Sought among 14 crystals of space group P31m: a formation energy of −1.8353 eV/atom, within 0.0600 eV/atom. Candidates are calculated one at a time with LDA in CP2K 2026.2.

Candidates and their known mean atomic mass:

```
candidate	mean atomic mass (u)
AlGa5P6	46.79
Ge5SnC6	46.16
Al4Te2SeS	59.27
Ge2SnPb3P6	89.28
Al2Ga3InAs3N3	53.73
AlGa2In9N12	57.00
AlGa5As6	68.76
AlGa5Sb6	92.18
ScAl5N6	21.99
Al2Ga3InSb3N3	65.44
Mg6TeSe5	55.69
GeSn5C6	61.52
Cu6I3Br2F	78.40
AlGa5N6	38.30
```

Among crystals of space group P31m, those with a higher mean atomic mass have mostly had a higher formation energy in earlier results, which guides the search. The first candidate, Al4Te2SeS, gives −0.5582 eV/atom. The result is too high, which points to a lower mean atomic mass. The next candidate is therefore AlGa5N6, with a mean atomic mass of 38.30 u, and it gives −0.9692 eV/atom. Above the target, so a lower mean atomic mass is tried next. ScAl5N6, at 21.99 u, gives −1.8019 eV/atom. Close enough to −1.8353 eV/atom, so this is the crystal sought.